The question is which of 10 crystals that contain copper has a Fermi velocity of 7.00 ×10⁵ m/s, within 0.30 ×10⁵ m/s. The Fermi velocity is calculated with r2SCAN+D3(BJ)-ATM in the unnamed code, one candidate at a time. For each candidate the volume per atom is known from earlier calculations and appears in the following table.

| candidate | volume per atom (Å³) |
|---|---|
| GaCuO2 (P3m1) | 11.81 |
| SrCuO2 (P4/mmm) | 13.02 |
| Nb2CuIr (Pmm2) | 15.31 |
| InCuO2 (P3m1) | 13.63 |
| CuIrW2 (Pmm2) | 14.28 |
| AlCu2Ag (P-6m2) | 15.83 |
| TiCu (P4/nmm) | 13.93 |
| AlCuTe2 (Amm2) | 25.19 |
| CuIrMo2 (Pmm2) | 14.13 |
| Cu2AgSn (P-6m2) | 17.51 |

Among crystals that contain copper, a larger volume per atom has mostly come with a higher Fermi velocity in earlier results, which guides the selection. The search starts with AlCu2Ag, which gives 9.54 ×10⁵ m/s. Too high. Moving to a smaller volume per atom, the next candidate is SrCuO2 (13.02 Å³), which gives 6.91 ×10⁵ m/s. After two runs, SrCuO2 gives 6.91 ×10⁵ m/s and so meets the target.